For Hf2SnO6 (P-3m1), we look for the pressure that gives a maximum zone-centre phonon frequency without LO shift of 627.6 cm⁻¹ within 1.0 cm⁻¹. The maximum zone-centre phonon frequency without LO shift is calculated with PET-MAD-S 1.6+D3(BJ), using UPET 0.3.1. Only the following settings can be used in a run: 0, 2.5, 5, 7.5 and 10 GPa.

We start at 0 GPa. The result is 598.5 cm⁻¹.

The result of the first run, made at the edge of the range of settings, was below the target. This leaves settings on one side only. Of these, 5 GPa is run next, with the result 613.7 cm⁻¹.

A straight line through the last two runs reaches the target at about 9.6 GPa. The nearest available setting is 10 GPa, and it gives 628.1 cm⁻¹.

This result is within the tolerance, and the search ends after three runs.